Which of 11 crystals of three elements has a maximum zone-centre phonon frequency without LO shift of 328.74 cm⁻¹, within 10.00 cm⁻¹? Candidates were calculated one at a time using PET-OMAD-S in UPET.

Values of mean nearest-neighbour distance for all candidates, taken from previous calculations, were as follows.

```
candidate	structure	mean nearest-neighbour distance (Å)
Re3As2S3	P-62m	2.429
GaCuS2	I-42d	2.274
Zn2TeS	P3m1	2.422
In5AgSe8	F-43m	2.635
GeSnPb4	P3m1	2.852
NaInS2	I-42d	2.539
MgZnO2	Cmmm	1.948
ZrHfN2	I4_1/amd	2.238
CuAg2Sn	P2_1/m	2.743
ZnCdSe2	P3m1	2.492
Y2InN3	Immm	2.382
```

Among crystals of three elements, earlier data showed mean nearest-neighbour distance and maximum zone-centre phonon frequency without LO shift mostly moving in opposite directions: a larger mean nearest-neighbour distance usually meant a lower maximum zone-centre phonon frequency without LO shift. Candidates were picked accordingly.

The first candidate was Re3As2S3, with a maximum zone-centre phonon frequency without LO shift of 390.31 cm⁻¹.

With the result too high, the search moved to a larger mean nearest-neighbour distance: NaInS2 (2.539 Å), which gave 327.00 cm⁻¹.

The requirement was met, and no further crystals were examined.